Search among crystals that contain hafnium for a given effective electron mass

Among 11 crystals that contain hafnium, a crystal with an effective electron mass of 0.31 mₑ, within 0.02 mₑ, was sought. Candidates were calculated one after another with PBE in the unnamed plane-wave code.

Before the search, the band gap of each candidate was known from earlier calculations. The values were these.

```
candidate	band gap (eV)
Hf2N2O (Imm2)	2.833
SrCaHf2O6 (I-42m)	4.194
HfSi2N4 (Cc)	1.876
HfTi2Pb3O9 (P4mm)	1.821
ZrHfSiGeO8 (Pm)	3.791
SrCaHf2O6 (P4/mmm)	3.733
Ba2Hf2S3O3 (Fmmm)	0.909
HfAl2PbO6 (P4/mmm)	2.236
Zr3HfS8 (Pmm2)	0.870
SrHfO3 (I4/mcm)	4.116
ZrHfGe2O8 (I-4)	3.916
```

Earlier results for crystals that contain hafnium had shown that those with a larger band gap mostly had a larger effective electron mass. This guided the choice of candidates.

The first candidate was Hf2N2O, with an effective electron mass of 0.73 mₑ. Since the value was above the target, the search moved to a smaller band gap with Zr3HfS8, at 0.870 eV, which gave 0.19 mₑ. The linear estimate from the last two results pointed to a band gap of about 1.306 eV, and Ba2Hf2S3O3, whose band gap was 0.909 eV, came closest of the remaining crystals. It gave 0.32 mₑ. The result matched the target of 0.31 mₑ within the tolerance, so this crystal was the one sought.